Which share of In replaced by Al gives GaInSb2 (P3m1) a transverse speed of sound of 2.050 km/s, within 0.020 km/s? Calculations with PET-OMAD-S in UPET settle this. We pick the answer from 0, 33.3, 66.7 and 100 %, because those are the only settings we can run.

We start at 100 % and get 2.319 km/s. Our first run sits at an extreme setting, and its value comes out too high. Only settings on one side remain, so we try 33.3 % next, which gives 2.042 km/s. That is within the tolerance, so no further runs are needed.